## Searching crystals of space group C2/m that contain bromine for a crystal with a given band gap

The search covers 11 crystals of space group C2/m that contain bromine and stops at one whose band gap is 1.341 eV, within 0.080 eV. Calculations use LDA in GPAW 26.7.0, one candidate per run. These calculations start from structures relaxed with another method, rev-vdW-DF2. The mean atomic mass of each candidate is already known and is listed below.

<table>
<tr><th>candidate</th><th>mean atomic mass (u)</th></tr>
<tr><td>AlTlBr4</td><td>92</td></tr>
<tr><td>MnBr2</td><td>72</td></tr>
<tr><td>CdSnI2Br2</td><td>107</td></tr>
<tr><td>KGaBr2Cl2</td><td>57</td></tr>
<tr><td>ZrHfBr4Cl2</td><td>83</td></tr>
<tr><td>GaAgBr2Cl2</td><td>68</td></tr>
<tr><td>GaInBr2Cl2</td><td>69</td></tr>
<tr><td>GaTlBr2Cl2</td><td>84</td></tr>
<tr><td>CdSnBr4</td><td>92</td></tr>
<tr><td>SiSeBr2</td><td>67</td></tr>
<tr><td>SnPbBr4</td><td>108</td></tr>
</table>

In crystals of space group C2/m that contain bromine, the band gap is mostly larger when the mean atomic mass is higher, as earlier results show. The search uses this trend to pick candidates. First calculated is GaTlBr2Cl2. Its band gap comes out as 1.715 eV. To lower the result, the search moves to a lower mean atomic mass, choosing MnBr2 (72 u). Its result is 1.286 eV. This crystal meets the target of 1.341 eV, found after two runs.